Calculations with PET-MAD-S 1.6 in UPET 0.3.1 are used to find which of 12 crystals that contain chlorine has a maximum zone-centre phonon frequency without LO shift of 321.5 cm⁻¹, within 20.0 cm⁻¹. They are made for one candidate at a time.

We begin from the mean nearest-neighbour distance of the candidates, available from earlier calculations and listed below.

| candidate | structure | mean nearest-neighbour distance (Å) |
|---|---|---|
| CsKTlAgCl6 | P4/nmm | 2.838 |
| Cs2Rb2BrCl3 | P4mm | 3.503 |
| RbHgCl3 | cubic perovskite | 2.864 |
| Cu2ICl | P3m1 | 2.389 |
| Cs2AuPCl6 | P4/mmm | 2.678 |
| Hf2Pb2P3Cl3 | P-6m2 | 2.718 |
| Cs3BrCl2 | P-6m2 | 3.524 |
| Y2PCl3 | P4/mmm | 2.686 |
| Sc2Br3Cl3 | Pm | 2.581 |
| ScAg3Cl4F2 | I4/mmm | 2.323 |
| Cs2CdPbCl6 | Fm-3m | 2.890 |
| Cu2NCl | C2 | 2.025 |

In earlier results for crystals that contain chlorine, the crystals whose mean nearest-neighbour distance is larger mostly have a maximum zone-centre phonon frequency without LO shift that is lower. This trend guides the choice.

Starting with Cu2NCl, we find a maximum zone-centre phonon frequency without LO shift of 584.0 cm⁻¹. To bring the value down, we move to a larger mean nearest-neighbour distance and take CsKTlAgCl6, at 2.838 Å. The calculation gives 252.2 cm⁻¹. A linear estimate from the last two results places the target near a mean nearest-neighbour distance of 2.668 Å. The closest candidate left is Cs2AuPCl6, with 2.678 Å. It yields 259.4 cm⁻¹. To bring the value up, we move to a smaller mean nearest-neighbour distance and take Sc2Br3Cl3, at 2.581 Å. The calculation gives 334.4 cm⁻¹. Its result lies within the tolerance of the target, so this is the crystal sought, found after four runs.